## Finding the strain along [110] under uniaxial stress that gives Ba2TiSnO6 (P4/mmm) a chosen minimum direct gap

The question here is at which strain along [110] under uniaxial stress the minimum direct gap of Ba2TiSnO6 (P4/mmm) reaches 1.875 eV, within 0.020 eV. We answer it with PBE calculations in CP2K. The geometry of each crystal comes from an earlier relaxation with r2SCAN. Keep in mind that runs are possible only at 0, +1.5, +3 and +4.5 %, and at no other setting.

A first run at 0 % gives 2.068 eV.

Since the first run sat at one end of the range and its value was already too high, there is only one direction left to go. So we move to +1.5 %, which gives 1.994 eV.

If we draw a straight line through the last two points, it hits the target near +3.9 %. So we run at +4.5 %, the closest available setting, and get 1.816 eV.

The linear estimate from the last two runs is about +3.5 %. We take +3 %, the nearest setting we have, which gives 1.915 eV.

So the search ends without a setting that works. The results for +3 % and +4.5 % sit on either side of 1.875 eV, and each is outside the tolerance. Of the two, +3 % comes closest, with 1.915 eV. Drawing a straight line between them, we would reach the target at roughly +3.6 %.